# Biaxial strain in the (001) plane and the volume per atom of Cu2SnS3 (Cc)

For Cu2SnS3 (Cc), the question was at which biaxial strain in the (001) plane its volume per atom would equal 19.22 Å³, within 0.04 Å³. It was answered with PET-MAD-S 1.6 calculations run in UPET 0.3.1. Runs were possible only at -3, -2, -1 and 0 %.

The search began at −2 %, which gave 19.49 Å³.

At this point the result was too high. It is known that stretching a crystal usually gives it more volume, so the search moved to −3 %. This gave 19.25 Å³. The target of 19.22 Å³ was reached at −3 %, with 19.25 Å³, after two runs.